**Target volume per atom of Ge4SN4O (Cm) and the corresponding biaxial strain in the (001) plane**

A volume per atom of 13.634 Å³, within 0.050 Å³, was sought for Ge4SN4O (Cm) by varying the biaxial strain in the (001) plane. All runs were performed with LDA in VASP. Runs are restricted to the settings -3, -2, -1 and 0 %.

At 0 %, the first calculation yielded 14.243 Å³. Because stretching a crystal usually gives it more volume, a value that is too high indicates on which side the next setting should lie. Accordingly, -1 % was tried, with a result of 13.994 Å³. A straight line through the last two runs reaches the target at about -2.4 %. The nearest available setting, -2 %, gave 13.744 Å³. The last step went in the right direction but not far enough, so the next run was made further on, at -3 %. It gave 13.495 Å³. The search was concluded without success. Neighbouring settings -3 % and -2 % give results on either side of 13.634 Å³, but outside the tolerance. A linear estimate puts the target at roughly -2.4 %, while the best available result is 13.744 Å³, for -2 %.